For HfSnS4 (single layer), we vary the share of S replaced by Se until the lattice parameter a matches 3.7740 Å to within 0.0080 Å, calculated with PBE in VASP 6.6.1. The accessible settings are restricted to 0, 25, 50, 75 and 100 %.

The first run, at 100 %, gives 3.7894 Å. The opening run at the edge of the range produced a value that is too high. With one side excluded, the search continues at 50 %, which yields 3.7175 Å. Since the results at 50 % and 100 % bracket the target, we run at 75 %, between them, and obtain 3.7495 Å. Between the neighbouring settings 75 % and 100 %, the results enclose the target of 3.7740 Å without either falling inside the tolerance. The best available value is 3.7894 Å, obtained with 100 %. Interpolating linearly, the target would be reached at about 90 %.